## Selecting from crystals of four elements by maximum zone-centre phonon frequency without LO shift

This search asks which of 12 crystals of four elements has a maximum zone-centre phonon frequency without LO shift of 365.6 cm⁻¹, within 20.0 cm⁻¹. We calculate the maximum zone-centre phonon frequency without LO shift with r2SCAN in VASP 6.6.1, one candidate at a time. Earlier calculations give the bulk modulus of each candidate, listed below.

```
candidate,bulk modulus (GPa)
In3AgSb2Te2 (P-4m2),43.9
AlHgSbSe (R3m),50.5
AlInSbAs (P3m1),56.5
LaAlPbO4 (I4mm),157.8
CdHg2Te2Se (P3m1),42.5
HgPb2TeS2 (P3m1),27.3
SrAlGeH (P3m1),53.8
Cu2HgSiSe4 (I-42m),67.1
Y2ScGaN4 (P2/m),180.3
Mg3Be2Se4S (I-4m2),62.8
AlGaInAs3 (P3m1),67.0
Ba2TiPbO6 (Fm-3m),149.6
```

The search draws on a trend from earlier results: crystals of four elements with a higher bulk modulus mostly have a higher maximum zone-centre phonon frequency without LO shift.

1. First, we calculate Cu2HgSiSe4 and obtain 405.6 cm⁻¹.
2. That is too high, so the next candidate has a lower bulk modulus: Mg3Be2Se4S, at 62.8 GPa. It gives 526.7 cm⁻¹.
3. With Mg3Be2Se4S, the value moves away from the target, which shows that the bulk modulus is not the only factor at work. To bring the value down, the next candidate is CdHg2Te2Se, with a lower bulk modulus of 42.5 GPa. It gives 163.7 cm⁻¹.
4. From a straight line through the last two points, the target lies at a bulk modulus near 53.8 GPa. The nearest remaining crystal, SrAlGeH at 53.8 GPa, returns 1307.1 cm⁻¹.
5. A linear estimate from the last two results places the target near a bulk modulus of 44.5 GPa. The closest remaining candidate is In3AgSb2Te2, at 43.9 GPa, which yields 181.1 cm⁻¹.
6. A linear estimate through the last two results gives a bulk modulus of about 45.5 GPa for the target. AlHgSbSe, at 50.5 GPa, comes closest among those left and yields 351.7 cm⁻¹.

This is the crystal the search looks for, so the search stops.